Determination of the biaxial strain in the (010) plane that gives CoNi7Si4Ge4 (Pm) a prescribed strain normal to the plane

This entry determines the biaxial strain in the (010) plane at which CoNi7Si4Ge4 (Pm) attains a strain normal to the plane of 3.350 %, within a tolerance of 0.300 %. The calculations use SevenNet-0 and were run in SevenNet. The available settings are restricted to -2, -1, +1 and +2 %, and no intermediate values can be computed.

The search begins at +2 %, where the value obtained is -3.473 %. The next run uses +1 % and gives -1.726 %. This setting was chosen because the value so far was too low, and a crystal that is stretched in a plane usually gets thinner across it.

A linear estimate from the last two results places the target near -1.9 %. The run is therefore made at -2 %, the closest setting available, and yields 3.483 %. The deviation from the target is within the tolerance, and the search ends here.

All runs discussed in this entry are summarised in the table below, in chronological order.

```
strain (%),normal strain (%)
2,-3.473
1,-1.726
-2,3.483
```